The effective electron mass of Ga4As3P (P3m1) should reach 0.050 mₑ, within 0.004 mₑ. The pressure needed for this is found by PW91 calculations in GPAW. Only the settings 0, 1.5, 3, 4.5 and 6 GPa are accessible to the calculations.

We start at 0 GPa and obtain 0.030 mₑ.

With the value of the first run too low at the extreme setting, the search can proceed in one direction only. It continues with 1.5 GPa, giving 0.042 mₑ.

A straight line through the two latest results meets the target near 2.5 GPa, so 3 GPa is run next. It gives 0.061 mₑ.

Settings 1.5 GPa and 3 GPa are neighbours, and their results lie on either side of the target, 0.050 mₑ. Neither is within tolerance, so no setting qualifies. The closest result is 0.042 mₑ, for 1.5 GPa, and a straight line between the two reaches the target at about 2.1 GPa.